**Search over pressure for a chosen density of SrCuO2 (Cmcm)**

For SrCuO2 (Cmcm), the pressure is varied until the density reaches 6.15 g/cm³ within 0.05 g/cm³. All runs use PBEsol in VASP 6.6.1. The set of permitted settings is limited to 0, 5, 10, 15 and 20 GPa.

The search starts at 0 GPa, where the result is 5.39 g/cm³. 5 GPa is chosen next because the value is too low and pressure raises the density. The calculation returns 5.68 g/cm³. The last two runs define a straight line that meets the target at about 13.1 GPa. The nearest possible setting, 15 GPa, yields 6.14 g/cm³. This is within the tolerance of the target, and the search ends after three runs.